Identifying a crystal with a target Young's modulus among crystals of space group Im-3m

The task was to identify which of 10 crystals of space group Im-3m has a Young's modulus of 215.7 GPa within 8.0 GPa. The Young's modulus was computed successively for individual candidates with PET-MAD-S 1.6 in UPET. Values of the mean nearest-neighbour distance from earlier calculations are collected for all candidates in the following table.

| candidate | mean nearest-neighbour distance (Å) |
|---|---|
| La4Mg3Zn | 3.4027 |
| Cs3RbI4 | 3.9509 |
| Mg4AgAu3 | 2.8392 |
| Cs3RbCl4 | 3.5514 |
| Cs3RbF4 | 3.1060 |
| Nb3W5 | 2.7894 |
| ZrV3Rh12 | 2.6470 |
| Cs3RbBr4 | 3.7124 |
| AlGa3F12 | 1.8413 |
| Li7Mg | 3.0160 |

For crystals of space group Im-3m, earlier results indicate that the Young's modulus is mostly lower where the mean nearest-neighbour distance is larger. The search made use of this relation.

We began with Cs3RbBr4, for which the Young's modulus is 23.6 GPa. The value lies below the target. The next candidate, ZrV3Rh12, has a smaller mean nearest-neighbour distance of 2.6470 Å and gives 333.1 GPa. Fitting a straight line to the last two points, the target corresponds to a mean nearest-neighbour distance near 3.0511 Å. Li7Mg, at 3.0160 Å, is the nearest candidate left and yields 14.4 GPa. Linear estimation from the two most recent results points to a mean nearest-neighbour distance of about 2.7829 Å. Among the remaining crystals, Nb3W5, with 2.7894 Å, is closest and gave 212.8 GPa. This agrees with the target of 215.7 GPa within the tolerance, so this crystal is the one sought, identified after four runs.